In this search, the setting that changes is the biaxial strain in the (100) plane, and the goal is a volume per atom of 21.98 Å³ for Al3In2P5 (Imm2), within 0.06 Å³. All runs use PBEsol in Quantum ESPRESSO 7.5. Only the following settings can be computed: -2, -1, 0, +1 and +2 %.

We begin at 0 %, which gives 22.23 Å³.

With the current result too high, physics offers a clear hint: stretching a crystal usually gives it more volume. Following that hint, the search moves to -2 %, which gives 21.66 Å³.

Drawing a straight line through the two most recent results points to about -0.9 %. We take the closest setting, -1 %, and get 21.94 Å³.

The target of 21.98 Å³ has now been reached closely enough, and the search finishes after three runs.